11 crystals of space group I4/mmm are candidates. Goal: maximum zone-centre phonon frequency without LO shift 218 cm⁻¹ within 20 cm⁻¹. The maximum zone-centre phonon frequency without LO shift of each is computed in turn with PBEsol in the unnamed plane-wave code. Previously calculated mean nearest-neighbour distances of the candidates are as follows.

| candidate | mean nearest-neighbour distance (Å) |
|---|---|
| NiPd2Si6 | 2.4140 |
| NiCu2Ru | 2.5397 |
| Sc2Al4FeGe2 | 2.5411 |
| Ba2ZrO4 | 2.2376 |
| TaPd8 | 2.7090 |
| CsRe2P2 | 2.6442 |
| Nb7Mo | 2.8057 |
| Ba2PbO4 | 2.2585 |
| CuPt8 | 2.7023 |
| Sc2Al2As3N | 2.3175 |
| C | 1.5161 |

Among crystals of space group I4/mmm, a larger mean nearest-neighbour distance mostly goes with a lower maximum zone-centre phonon frequency without LO shift, according to earlier results. The search uses this.

Starting with NiCu2Ru, the calculation gives 273 cm⁻¹. Too high. Next is CsRe2P2, with the larger mean nearest-neighbour distance of 2.6442 Å, giving 399 cm⁻¹. Against the rule of thumb, CsRe2P2 lies further from the target. So mean nearest-neighbour distance does not decide alone. The search goes on. A candidate with a larger mean nearest-neighbour distance should bring the value down. The next one is Nb7Mo, whose mean nearest-neighbour distance is 2.8057 Å, and it gives 233 cm⁻¹. This crystal matches the target of 218 cm⁻¹. The search ends after three runs.